### Transverse strain of GaIn5P6 (P3m1) as a function of strain along [0001] under uniaxial stress

This section determines the strain along [0001] under uniaxial stress at which the transverse strain of GaIn5P6 (P3m1) reaches 0.181 %, within 0.040 %, using PBEsol calculations in VASP 6.6.1. Calculations are available only at the settings -1.5, -0.75, +0.75 and +1.5 %.

At +1.5 %, the initial run gives -0.340 %.

Physical reasoning fixes the next step. The present value is too low, and a crystal that is stretched in one direction usually shrinks across it, so the search continues with -0.75 %, giving 0.179 %.

The result therefore matches the target of 0.181 % within the tolerance, and no further runs are needed.